The pressure at which the lattice parameter a of Co2NiRuSi8 (R3m) attains 3.732 Å, within 0.003 Å, was located by means of PET-OMAD-S calculations in UPET 0.3.1. Runs are available at 0, 2.5, 5 and 7.5 GPa and at no other settings.

We began at 0 GPa, which yielded 3.773 Å.

It is known that pressure usually shortens the lattice parameters. With the current value too high, the search moved to 5 GPa, where the result was 3.739 Å.

Since the step did not go far enough, the next point was taken beyond it, at 7.5 GPa, giving 3.722 Å.

No setting met the tolerance. The target of 3.732 Å lies between the results for 5 GPa and 7.5 GPa, which are neighbouring settings, but neither result is close enough. The nearer of the two is 5 GPa, with 3.739 Å, and linear interpolation between them places the target at about 6.0 GPa.